Calculations with HSE06@PBE in GPAW are performed on one candidate at a time to find which of 11 crystals of space group C2/m has a minimum direct gap of 0.5 eV, within 0.1 eV. The geometries used here had been obtained beforehand by relaxation with r2SCAN+D3(BJ). Known values of the mean atomic mass for the candidates are collected in the following table.

```
candidate   mean atomic mass (u)
MgCdH4O4                    20.5
TeI                        127.2
GeSnSe2S2                   68.9
BiSbTe3                    142.7
GaSe                        74.3
PtSn2S6                     69.4
WSeS                        98.3
Zr3HfS8                     59.1
AlB3N4                      14.4
ZrHf2Te2S4                  92.4
AsPTe3                      97.7
```

Among crystals of space group C2/m, a higher mean atomic mass has been found in earlier results to go mostly with a smaller minimum direct gap, and the selection was guided accordingly. Calculation of ZrHf2Te2S4 as the first candidate yields 1.6 eV. To lower the result, a crystal with a higher mean atomic mass is selected: TeI (127.2 u). Its calculation yields 1.6 eV. The result lies above the target. Accordingly, BiSbTe3, whose mean atomic mass of 142.7 u is higher, is calculated next and gives 0.5 eV. This crystal meets the target within the tolerance and is thus the one being looked for.